Task: among 12 crystals of three elements, find one with a density of 8.888 g/cm³, within 0.300 g/cm³. The density is calculated one candidate at a time with EAM in LAMMPS.

The mean atomic mass is already known for every candidate:

| candidate | mean atomic mass (u) |
|---|---|
| Cu3Ag3Au2 (P4mm) | 114 |
| Co2Ni2Ag (R-3m) | 69 |
| Al3CoNi2 (P-3m1) | 43 |
| CoNi2Pd (F-43m) | 71 |
| MgAuPd6 (P4/mmm) | 107 |
| Fe3Ni3Pt2 (P4mm) | 92 |
| AlCu2Ag (R-3m) | 65 |
| FeNiPd2 (P4/mmm) | 82 |
| NiPdPt (P3m1) | 120 |
| TaCoCu (Cmcm) | 101 |
| PdPt3Mo2 (Pmm2) | 147 |
| NiCuMo (P3m1) | 73 |

The choice rests on earlier results for crystals of three elements. There, the density is mostly higher where the mean atomic mass is higher.

First up: Al3CoNi2. Result: 6.216 g/cm³.

To bring the value up, the next candidate has a higher mean atomic mass: Co2Ni2Ag (69 u). It returns 9.186 g/cm³.

With this result, the crystal sought is identified.